At which biaxial strain in the (001) plane does the density of states near the Fermi level of ZrTaCu2 (P4mm) reach 0.93 states/eV per atom, within 0.01 states/eV per atom? Calculations with PBEsol in GPAW 26.7.0 answer the question. Calculations are available only at 0, +1, +2 and +3 %.

A first run at 0 % yields 0.88 states/eV per atom. At the first setting, which lies at the edge of the range, the value was too low. The search continues on the only side left, with +1 %, and the result is 0.90 states/eV per atom. The direction was right, but the step was too short. A run at +3 %, further along, gives 0.97 states/eV per atom. The last two runs, joined by a straight line, point to about +1.9 %. The nearest setting on offer is +2 %. It gives 0.93 states/eV per atom. This meets the target of 0.93 states/eV per atom within the tolerance, which ends the search.